## Choosing share of Ga replaced by Al to set the density of Ga4SbAs2P (Cm)

Question: what share of Ga replaced by Al gives Ga4SbAs2P (Cm) a density of 4.784 g/cm³, within 0.080 g/cm³? The runs below use PBEsol as implemented in the unnamed plane-wave code. Available settings: 0, 25, 50, 75 and 100 %. Calculations at other settings are not possible.

Starting at 75 %, I get 3.989 g/cm³.

The value falls short of the target. With only one run I cannot tell which way to go, so I try 50 %, which gives 4.372 g/cm³.

Fitting a straight line to the last two runs, I expect the target near 23 %. The run at 25 %, the nearest option, gives 4.775 g/cm³.

This result lies within the tolerance of the target, and I stop after three runs.